### Which of the crystals that contain titanium has the wanted formation energy

Among 9 crystals that contain titanium, which one has a formation energy of −2.85 eV/atom, within 0.10 eV/atom? To answer this, we calculate the formation energy with PBEsol in Quantum ESPRESSO 7.5, one candidate after another. For every candidate, the mean atomic mass is already known. The table lists it.

```
candidate	mean atomic mass (u)
Ti2SnO6 (C2)	34.49
TiIn (Imma)	81.34
TiO2 (P3_121)	26.62
TiTaNbN3 (P3m1)	60.62
TiNi4SiO8 (F-43m)	31.34
Ti4In2CO (P-3m1)	56.14
Ti3Co8W (R3m)	66.58
TiCrAlC (P3m1)	34.71
TiAlGa2O6 (R3)	31.03
```

The choice is guided by a trend. For crystals that contain titanium, those with a higher mean atomic mass mostly show a higher formation energy. A first calculation, for TiNi4SiO8, gives a formation energy of −1.61 eV/atom. Too high. We move to a lower mean atomic mass and select TiO2, with 26.62 u. There the value is −3.03 eV/atom. Drawing a straight line through the last two points, we expect the target at a mean atomic mass of roughly 27.22 u. We take TiAlGa2O6 (31.03 u), the nearest remaining. The result is −2.41 eV/atom. This search closes without a result after three runs. Its guiding rule and the values found so far point to a mean atomic mass above 26.62 u and below 31.03 u. No candidate left untried lies in that window. The best approach was −3.03 eV/atom, for TiO2.